# Finding a crystal of the right maximum zone-centre phonon frequency without LO shift among crystals that contain indium

Using PBEsol in SIESTA, we calculate the maximum zone-centre phonon frequency without LO shift of 13 crystals that contain indium one at a time until one reaches 636.6 cm⁻¹, within 20.0 cm⁻¹. Earlier calculations provide the bulk modulus for each of the candidates, which we collect in the table below.

```
candidate	structure	bulk modulus (GPa)
InAuSn	half-Heusler	77.91
GaInSb2	C222	57.92
LaIn3	Cu3Au type	57.48
AlInO3	R32	194.29
InCu3	Cu3Au type	131.03
AlInO3	R-3c	199.38
InCuSn2	P4/mmm	62.98
GaInS2	P4/mmm	69.85
InCuSeS	Pmm2	70.50
InAgO2	R-3m	120.49
GaInSb2	R3m	45.87
In2SbP	P3m1	51.10
GaInO3	P6_3/mmc	180.39
```

Within crystals that contain indium, those with a higher bulk modulus have in earlier results mostly shown a higher maximum zone-centre phonon frequency without LO shift, so the bulk modulus serves as a guide when choosing among the candidates. The first candidate is GaInSb2 (R3m), whose maximum zone-centre phonon frequency without LO shift comes out at 209.0 cm⁻¹. That is too low, so the next candidate should have a higher bulk modulus: GaInO3, with 180.39 GPa, which gives 661.4 cm⁻¹. The result is too high, so we pick InCu3, which has a lower bulk modulus of 131.03 GPa. Its calculation gives 224.5 cm⁻¹. After three runs, the search stops without finding the crystal it was meant to find. The rule behind the search and the values obtained so far place the wanted bulk modulus between 131.03 GPa and 180.39 GPa, but no remaining candidate has a bulk modulus in that range. Of the crystals computed, GaInO3 came closest, with 661.4 cm⁻¹.